Determination of the pressure at which Sr2TiSnO6 (P4/mmm) reaches a target density

This search determines the pressure that brings the density of Sr2TiSnO6 (P4/mmm) to 5.91 g/cm³, within 0.01 g/cm³. Calculations use PET-OMAD-S and are performed in UPET. Runs are available only at the following settings: 0, 2, 4 and 8 GPa.

Starting at 2 GPa, the result is 5.84 g/cm³. The current result is too low. It is known that pressure raises the density. Accordingly, 8 GPa is chosen next. Result: 6.03 g/cm³. A straight line through the two most recent results crosses the target at approximately 4.2 GPa. Calculated at 4 GPa: 5.91 g/cm³. This is within the tolerance, and the search ends.